# Target elastic constant C11 in crystals of three elements

Goal: find, among 15 crystals of three elements, a crystal whose elastic constant C11 is within 10.0 GPa of 150.1 GPa. The elastic constant C11 of each candidate is calculated separately with rVV10 in the unnamed plane-wave code.

Earlier calculations already provide the mean nearest-neighbour distance for each candidate. These values are:

```
candidate	mean nearest-neighbour distance (Å)
GaInS2 (P6_3mc)	2.474
B2PN (P-6m2)	1.692
NbRuS4 (P-6m2)	2.454
CdGe2Br6 (P-3m1)	2.851
NbTeSe (P-3m1)	2.726
GaBP2 (P-6m2)	2.099
AsTeI (P3m1)	2.941
B3AsN2 (P6_3/mmc)	1.677
GeBiTe3 (P-31m)	2.734
Sc2Ge2S5 (P-3m1)	2.629
InBiS3 (R3m)	2.709
AlBP2 (P-4m2)	2.136
Sc2Ge2Te5 (P-3m1)	2.957
VCrTe4 (P-3m1)	2.733
MoTeSe (P6_3mc)	2.642
```

Earlier results for crystals of three elements show that those with a larger mean nearest-neighbour distance mostly have a lower elastic constant C11. This guides the choice of candidates.

1. For AsTeI, the first candidate, the elastic constant C11 comes out at 65.1 GPa.
2. Too low. Next is MoTeSe, whose mean nearest-neighbour distance is smaller at 2.642 Å. Result: 135.5 GPa.
3. The last two results, on a straight line, place the target near a mean nearest-neighbour distance of 2.580 Å. We take Sc2Ge2S5, the closest of the rest at 2.629 Å, and obtain 110.1 GPa.
4. Against expectation, Sc2Ge2S5 moves the result away from the target. The mean nearest-neighbour distance is therefore not the only factor, and further candidates follow. Since the value is below the target, the next candidate has a smaller mean nearest-neighbour distance: GaInS2 at 2.474 Å, giving 83.0 GPa.
5. The result for GaInS2 moved away from the target, against the rule of thumb, so the mean nearest-neighbour distance is not all that counts. The search continues. To bring the value up, GaBP2 is chosen for its smaller mean nearest-neighbour distance of 2.099 Å. It yields 228.6 GPa.
6. A straight line through the last two results puts the target at a mean nearest-neighbour distance of about 2.301 Å. Of the remaining crystals, NbRuS4 comes nearest (2.454 Å) and gives 153.5 GPa.

With this result the crystal in question is found, after six runs.